A mean nearest-neighbour distance of 2.2548 Å, within 0.0300 Å, is looked for among 11 crystals of four elements. Candidates are calculated singly with PBEsol in GPAW. Known values of mean atomic mass for all candidates are given in the following table.

| candidate | mean atomic mass (u) |
|---|---|
| ScAl2InO6 (R3) | 31.0 |
| La2TiCuS6 (Fm-3m) | 58.2 |
| SrHfRu6Si4 (P6/mmm) | 82.1 |
| HfTiPb2O6 (Fm-3m) | 73.7 |
| HfGe4SnO8 (P2/m) | 51.1 |
| LuYCl2F4 (I4/mmm) | 51.3 |
| Ba2NiWSe6 (Fm-3m) | 99.1 |
| Zn2CdHg3Te6 (Cm) | 134.2 |
| AlAu2BSe4 (I-4) | 93.5 |
| Mg4Te2SeS (Pmm2) | 57.9 |
| Cs2RbAgF6 (Fm-3m) | 57.3 |

Among crystals of four elements, a higher mean atomic mass has mostly been found together with a larger mean nearest-neighbour distance in earlier results. The choice of the next candidate was guided by this. ScAl2InO6 is calculated first, and its mean nearest-neighbour distance comes out as 1.9284 Å. The result is below the target. HfTiPb2O6, whose mean atomic mass is higher (73.7 u), is calculated next, and 2.1434 Å is obtained. The linear estimate from the last two results is a mean atomic mass of about 95.8 u. The remaining candidate nearest to that is AlAu2BSe4, at 93.5 u, and it gave 2.2456 Å. Since the result lies within the tolerance of the target, the search among the crystals is ended here, after three runs.